I tried to identify which of 13 crystals of three elements has a minimum direct gap matching 1.5 eV within 0.3 eV. For this I ran HSE06@PBE calculations in GPAW 26.7.0, one candidate at a time. The atomic positions and cell shapes come from a relaxation that I had done before with PBEsol.

The table below lists the mean atomic mass of each candidate, which was already known.

| candidate | mean atomic mass (u) |
|---|---|
| Cs2PbO3 (Cmcm) | 86.84 |
| CdAl2O4 (R3m) | 32.91 |
| CaGeN2 (R-3m) | 35.18 |
| BPO4 (I-4) | 17.63 |
| BaNaBi (P-62m) | 123.10 |
| ZnBeO2 (C2/m) | 26.60 |
| HfGeO3 (P4mm) | 59.82 |
| LiTeH (Pmc2_1) | 45.18 |
| Rb2PdBr6 (Fm-3m) | 84.09 |
| Na2PdF6 (Fm-3m) | 29.60 |
| AlBN2 (R3m) | 16.45 |
| Be2HgS3 (P3m1) | 52.47 |
| KCaF3 (cubic perovskite) | 27.23 |

Among crystals of three elements, a higher mean atomic mass mostly goes with a smaller minimum direct gap, according to earlier results. This helped me decide which candidate to try.

The first candidate I calculated was CaGeN2, and its minimum direct gap came out as 2.8 eV. Since the result was above the target, I moved to a higher mean atomic mass and tried Be2HgS3 (52.47 u), which gave 2.2 eV. From a linear estimate based on the last two results, the target should lie near a mean atomic mass of 72.64 u. The closest remaining candidate was Rb2PdBr6, at 84.09 u, which gave 1.4 eV. I took this crystal as the answer, having made three runs.